**A search of crystals of space group C2 that contain oxygen for a specified effective hole mass**

The task was to identify which of 12 crystals of space group C2 that contain oxygen has an effective hole mass of 3.980 mₑ within 0.100 mₑ. The effective hole mass was computed successively for individual candidates with PBE in VASP. The minimum direct gap of each candidate, known from earlier calculations, is listed in the following table.

| candidate | minimum direct gap (eV) |
|---|---|
| SnCO4 | 2.28 |
| LaB3O6 | 4.86 |
| HfSi2O6 | 5.28 |
| SiGe2SnO8 | 2.84 |
| CdSi2PbO7 | 1.31 |
| Mg2Te3C2O3 | 1.24 |
| SrAg4PbO4 | 1.98 |
| RbNaBi2O4 | 2.15 |
| MgHfSi2O7 | 4.84 |
| Mg2C2S3O3 | 2.57 |
| V2ZnO6 | 2.51 |
| Si2TeO3 | 2.75 |

For crystals of space group C2 that contain oxygen, earlier results indicate that the effective hole mass is mostly larger where the minimum direct gap is larger. The search made use of this relation. For SiGe2SnO8, the first candidate, the calculation yields 3.685 mₑ. As the result falls short of the target, we turned to a crystal with a larger minimum direct gap, namely MgHfSi2O7 (4.84 eV), which yields 2.598 mₑ. Contrary to the rule of thumb, the result for MgHfSi2O7 moved away from the target, indicating that the minimum direct gap is not the only factor. With the value below the target, the search moved to HfSi2O6, a crystal with a larger minimum direct gap (5.28 eV), which gives 3.974 mₑ. With the tolerance met, this crystal is identified as the one sought.